Calculations with MACE-MPA-0 in MACE 0.3.16 are used to find the thickness of a film with (11-20) faces that brings the surface energy of EuGe2 (P6/mmm) to 0.526 J/m² within 0.009 J/m². Only the following settings can be evaluated: 4.4, 6.6, 8.8 and 11 Å.

The starting point is 4.4 Å. The result there is 0.659 J/m².

The opening run was placed at the end of the range and returned a value above the target. This leaves candidate settings on one side only. The run at 8.8 Å follows and yields 0.488 J/m².

The results at 4.4 Å and 8.8 Å lie on either side of the target. A run at 6.6 Å, between them, gives 0.525 J/m².

The result agrees with the target of 0.526 J/m² within the tolerance, so no further runs are needed.